To find a volume per atom of 21.0 Å³ within 0.4 Å³ among 13 crystals of space group R3m, we calculated the candidates one at a time with vdW-DF-cx in SIESTA 5.4.2. The mean atomic mass is already known for every candidate and is listed below.

```
candidate   mean atomic mass (u)
Zn5SeS4                       53
In5AsP4                       77
GaInSbN                       80
WTeS                         114
HfTiNb2Si4                    66
Al4SiPb                       57
Cd2PCl                        73
InTlSe2                      119
GePbSeS                       98
Al2AsP                        40
In2SbP                        96
AlAgNCl                       46
MgGeN2                        31
```

Earlier results for crystals of space group R3m show that those with a higher mean atomic mass mostly have a larger volume per atom. This helps decide which candidate to try next.

The search begins with AlAgNCl, at 19.5 Å³. Too low. We move to a higher mean atomic mass and try Al4SiPb (57 u), which gives 21.2 Å³. So this is the crystal we were looking for.